# Selecting from crystals that contain caesium by electronic permittivity

Which of 8 crystals that contain caesium has an electronic permittivity of 4.5, within 0.1? We calculate the electronic permittivity one candidate at a time with PBE in the unnamed plane-wave code.

Each candidate's minimum direct gap, taken from earlier calculations, is listed in the table.

| candidate | minimum direct gap (eV) |
|---|---|
| Cs2PtF6 (P-3m1) | 2.7 |
| CsCl (rock salt) | 4.9 |
| CsGaF4 (I-4m2) | 5.6 |
| CsKPtBr3Cl3 (R3m) | 1.7 |
| Cs2LaYZn2Te6 (C2/m) | 1.5 |
| CsGaBrF2 (Imm2) | 3.2 |
| Cs2Sr2I3Cl3 (P-4m2) | 4.0 |
| Cs2Pb2I3Cl3 (P-4m2) | 1.9 |

Guided by earlier results, in which crystals that contain caesium with a larger minimum direct gap mostly show a lower electronic permittivity, the search proceeds accordingly.

1. The first candidate, CsGaBrF2, gives 2.6.
2. Since the value lies below the target, we turn to Cs2LaYZn2Te6, whose minimum direct gap is smaller at 1.5 eV. It gives 6.3.
3. From a straight line through the last two points, the target lies at a minimum direct gap near 2.3 eV. We calculate Cs2Pb2I3Cl3 (1.9 eV) and obtain 4.5.

With this result, the crystal matching 4.5 is found.